### WMoTe2S2 (single layer): finding the right biaxial strain in its plane for a target mean nearest-neighbour distance

Goal for WMoTe2S2 (single layer): find the biaxial strain in its plane at which its mean nearest-neighbour distance reaches 2.517 Å, within 0.001 Å. We calculate this with r2SCAN in VASP 6.6.1. The available settings are limited to 0, +1, +2 and +3 %, and the answer must be sought among these.

Run 1 at 0 % gives 2.507 Å.

The value so far is too low. Since stretching a crystal usually moves its atoms apart, the next run uses +2 %, which gives 2.517 Å. Close enough to 2.517 Å, so we're done.